### Determination of the biaxial strain in the (001) plane at which Ba3ZrTi2O9 (P4mm) attains a given volume per atom

The question to be answered is at which biaxial strain in the (001) plane the volume per atom of Ba3ZrTi2O9 (P4mm) reaches 13.36 Å³, within 0.03 Å³. It is answered by calculations with SCAN in VASP. Only a limited set of settings is available for the calculations, namely -2, -1, 0 and +2 %.

A starting value of 13.48 Å³ is obtained at 0 %. It is known that stretching a crystal usually gives it more volume. With the current value too high, the setting is therefore moved to −1 %, and 13.37 Å³ is obtained. The target of 13.36 Å³ is thus met within the tolerance, and the search is complete after two runs.